We need the biaxial strain in the (001) plane that brings the density of MgO (rock salt) to 3.589 g/cm³, within 0.007 g/cm³. Runs are made with PBEsol in VASP 6.6.1. The run grid is fixed at 0, +1, +2 and +3 %. Points between these settings cannot be run.

We begin at +2 % and get 3.489 g/cm³.

The value so far is too low. Since stretching a crystal usually lowers its density, the next setting is 0 %. It gives 3.588 g/cm³.

The result is close enough to 3.589 g/cm³. The search ends here, after two runs.